## What strain along [1-100] under uniaxial stress gives NiS (NiAs type) the wanted uniaxial stress

Question: at which strain along [1-100] under uniaxial stress does the uniaxial stress of NiS (NiAs type) reach 0.55 GPa, within 0.10 GPa? I answer it with PET-OMat-S calculations in UPET 0.3.1. The settings available to me are -1.5, -0.75, +0.75 and +1.5 %, and no others.

I start at −1.5 %, which gives −0.94 GPa. More stretching needs more tensile stress. With the current value too low, that points me to +0.75 %, and the run there gives 0.49 GPa. The result matches the target of 0.55 GPa closely enough, so I end the search.